The task: among 8 crystals that contain tin, find one with a minimum direct gap of 2.079 eV, within 0.050 eV. Each candidate is calculated in turn with revTPSS in VASP 6.6.1. Each crystal structure was first relaxed with r2SCAN+rVV10, then used in these calculations. Known beforehand is the mean atomic mass of each candidate:

```
candidate   structure  mean atomic mass (u)
SnPbO2           Pmma                 89.48
PtSnSe2S2        C2/m                 89.31
TaSn2SbO6        Pmm2                 63.61
TaSn2BiO6        Pmm2                 72.33
ScTaSn2O6        Pmm2                 55.93
SnC          P6_3/mmc                 65.36
Sn4TeSeS2          Pm                 93.19
HfPt2SnSe8       P2/m                109.93
```

Earlier results for crystals that contain tin show a trend. Those with a higher mean atomic mass mostly have a smaller minimum direct gap. This guides the choice.

1. We start with PtSnSe2S2. The result is 1.081 eV.
2. Too low. We move to a lower mean atomic mass and pick ScTaSn2O6 (55.93 u). The result is 2.081 eV.

It meets the tolerance. This crystal is the answer, found after two runs.